Identifying a crystal with a prescribed density of states near the Fermi level among crystals that contain platinum

Which of 10 crystals that contain platinum has a density of states near the Fermi level of 1.646 states/eV per atom, within a tolerance of 0.030 states/eV per atom? To answer this, the density of states near the Fermi level of individual candidates is calculated in turn with revPBE in Quantum ESPRESSO 7.5. Previous calculations have established the volume per atom of each candidate. The table below presents these values.

```
candidate,structure,volume per atom (Å³)
La2AlPtSi2,Imm2,23.05
Ni3Pt,Cu3Au type,12.43
ZrPtRuSi2,I-4m2,15.90
Fe3Pt,Cu3Au type,13.32
La2AlPtPb2,Imm2,28.59
AlPt3,Cu3Au type,15.18
FePt3,Cu3Au type,15.11
Cu3Pt,Cu3Au type,13.16
MnPtSb,half-Heusler,20.67
InPt3,Cu3Au type,16.77
```

Among crystals that contain platinum, a larger volume per atom has generally been found to accompany a lower density of states near the Fermi level in earlier results. The selection of candidates is guided accordingly.

Starting with InPt3, the calculated density of states near the Fermi level is 0.791 states/eV per atom.

The result is below the target, which points to a crystal with a smaller volume per atom. For Ni3Pt, with a volume per atom of 12.43 Å³, the value obtained is 1.634 states/eV per atom.

As this value is within the tolerance of the target, the search is concluded, and this crystal is the one sought.